### Finding the biaxial strain in the (0001) plane at which BaSr2Ti3O9 (P-3m1) reaches a target mean nearest-neighbour distance

Using SevenNet-l3i5 in SevenNet, we searched for the biaxial strain in the (0001) plane at which the mean nearest-neighbour distance of BaSr2Ti3O9 (P-3m1) equalled 2.1518 Å within 0.0010 Å. Only 0, +0.8, +1.6 and +2.4 % were open to calculation, so the answer had to be chosen from among these values.

A first run was made at 0 %. It gave 2.1450 Å. At this stage the value was too low. It is known that stretching a crystal usually moves its atoms apart. The search therefore continued with +0.8 %, and the result was 2.1522 Å.

This fell within the tolerance, so the search was complete after two runs. An interpolation between the runs placed the exact value of 2.1518 Å at about +0.756 %.